The question is which share of Sn replaced by Ge gives SnO2 (Pbcn) a lattice parameter a of 4.6454 Å, allowing a deviation of 0.0100 Å. I answer it with LAMMPS, at the rigid-ion Morse level. I can only run calculations at the following settings: 0, 25, 50, 75 and 100 %.

A first calculation at 0 % yields 4.7674 Å.

The first run used a setting at one end of the available range, and its result was too high. Only the settings on one side of it are left, so I run 50 % next. It gives 4.6247 Å.

The results at 0 % and 50 % fall on either side of the target. A run at 25 %, in between, gives 4.6809 Å.

The target of 4.6454 Å lies between the results for 25 % and 50 %, which are neighbouring settings, but neither result is within the tolerance. The closest is 50 %, with 4.6247 Å. A straight line between the two results reaches the target at about 41 %.

Below, in order of execution, are all the runs covered in this entry.

```
share replaced (%)	a (Å)
0	4.7674
50	4.6247
25	4.6809
```